The aim here is to find the strain along [100] under uniaxial stress at which the uniaxial stress of CuAgHgGeSe4 (Ama2) reaches -0.388 GPa within 0.090 GPa, using r2SCAN calculations in VASP. Runs are available at -2.4, -1.2, +1.2 and +2.4 % and at no other settings, which means the setting in question can only be one of these.

Starting at -2.4 %, the calculation gives -0.806 GPa. It is known that more stretching needs more tensile stress. With the current value too low, this pointed the search toward +1.2 %, and the run there gave 0.471 GPa. From a straight line through the last two runs, the target should be reached at about -1.2 %. The next run is therefore made at -1.2 %, the nearest setting available, and gives -0.415 GPa. This satisfies the tolerance, and the search is complete.